The task: find the pressure that gives BaHfAl2O6 (P4/mmm) a lattice parameter a of 3.749 Å, within 0.002 Å. We use PBE in GPAW. The available runs use 0, 2.5, 5 and 7.5 GPa, and nothing lies in between.

We start at 2.5 GPa and obtain 3.765 Å. The current result is too high. Since pressure usually shortens the lattice parameters, the next run moves to 5 GPa, which gives 3.750 Å. With this value inside the tolerance, no further run is needed.